Choosing the biaxial strain in the (0001) plane at which MgZnO2 (R3m) attains a required volume per atom

For MgZnO2 (R3m), which biaxial strain in the (0001) plane gives a volume per atom of 11.799 Å³, within 0.020 Å³? We answer this with calculations in UPET 0.3.1, using PET-MAD-S 1.6. The choice of settings is limited to -0.75, 0, +0.75 and +1.5 %, and no further values can be calculated.

Starting at −0.75 %, we obtain 11.701 Å³. So far the result is too low. Given that stretching a crystal usually gives it more volume, the setting on the side indicated is 0 %, and it yields 11.810 Å³. Since this is close enough to 11.799 Å³, the search ends at this point. If we interpolate between the runs, the value of exactly 11.799 Å³ corresponds to about −0.076 %.